I sought the pressure at which the lattice parameter a of ReO3 (ReO3 type) comes to 3.67 Å with a tolerance of 0.01 Å, running PBE calculations in CP2K at several settings. The available data are limited to the settings 0, 5, 10 and 20 GPa.

A first calculation at 0 GPa yields 3.76 Å. The search has so far produced a value that is too high. As pressure usually shortens the lattice parameters, the setting to try next is 10 GPa. Its result is 3.71 Å. A linear estimate from the last two results places the target near 18.0 GPa. I therefore ran at 20 GPa, the closest setting available, which gives 3.67 Å. That is close enough to 3.67 Å, and the search is complete.